## Finding the wanted elastic constant C11 among crystals that contain gallium

This exercise looks for an elastic constant C11 of 260 GPa, within 10 GPa, among 14 crystals that contain gallium. Candidates are run one after the other with PET-OMAD-S in UPET 0.3.1.

Earlier calculations give the volume per atom for every candidate. These values are collected in the following table.

\begin{tabular}{lrr}
\hline
candidate & structure & volume per atom (Å³) \\
\hline
Al2GaN3 & P3m1 & 10.8 \\
Ga4SbPN2 & I-42m & 16.9 \\
GaRh & P2\_13 & 13.8 \\
GaCu2BTe4 & I-4 & 24.1 \\
AlGaSbAs & R3m & 25.6 \\
Ga3InB2P6 & P3m1 & 17.8 \\
GaB2P3 & I-4m2 & 14.0 \\
Al3Ga2BP6 & P3m1 & 18.8 \\
Ga2HgSe4 & I-4 & 25.3 \\
LiGaCdPt & F-43m & 15.4 \\
AlGa2SbAs2 & I-4m2 & 24.6 \\
Ga2SbAs & P3m1 & 25.6 \\
YAl2GaN4 & I4/mmm & 10.5 \\
YGa5N6 & P-3m1 & 10.2 \\
\hline
\end{tabular}

The search is guided by earlier results for crystals that contain gallium: where the volume per atom is larger, the elastic constant C11 is mostly lower. For AlGaSbAs, the first candidate, the calculation gives 97 GPa. We need a higher value and therefore a smaller volume per atom. The next candidate, Ga4SbPN2 (16.9 Å³), yields 154 GPa. Since the value is below the target, the next choice is YAl2GaN4, whose volume per atom is smaller at 10.5 Å³. The result is 301 GPa. The result exceeds the target. We pick a crystal with a larger volume per atom, GaRh at 13.8 Å³, and obtain 257 GPa. This crystal is the one that was looked for, and the search ends.